# Step by step: screening crystals of space group Cm for their band gap

Which of 13 crystals of space group Cm has a band gap of 0.782 eV, within 0.060 eV? We calculate the band gap with PBE+D3 in SIESTA, one candidate at a time.

Here is the volume per atom for each candidate, as found in earlier calculations.

| candidate | volume per atom (Å³) |
|---|---|
| AlGaInSb3 | 31.82 |
| InAlN2 | 13.11 |
| GaIn2Sb3 | 33.72 |
| AlGa5P6 | 20.86 |
| Sb4SeS5 | 25.40 |
| Zn3PbTe2Se2 | 29.13 |
| Ga2In2Se3S | 27.26 |
| Sn4Se3S5 | 24.66 |
| Mg3ZnSe4 | 25.66 |
| GaIn2P3 | 24.37 |
| MgZn2O3 | 12.16 |
| In3Sb3Te8Se | 31.64 |
| MgZnCdO3 | 13.52 |

A useful pattern from earlier results: among crystals of space group Cm, a larger volume per atom mostly comes with a smaller band gap. We will use this as a guide.

1. First up is In3Sb3Te8Se, for which we obtain 0.000 eV.
2. Since the value falls short, we look for a smaller volume per atom. Sn4Se3S5 has 24.66 Å³, and its result is 0.802 eV.

This crystal matches the target closely enough, and the search is complete.